What we set out to find was the share of Hf replaced by Sn that brought the lattice parameter a of Hf2CN (R-3m) to 3.2177 Å within 0.0020 Å, using PBEsol calculations in VASP 6.6.1. Only the settings 0, 7.14, 12.5 and 25 % are admissible for the calculations.

The first run, at 7.14 %, gave 3.2270 Å. Since the result was too high and one run said nothing about the direction, the next run went at 12.5 %. It came out at 3.2326 Å. We had gone in the wrong direction, so we turned around and ran at 0 %, which gave 3.2186 Å. That landed within the tolerance, which ended the search.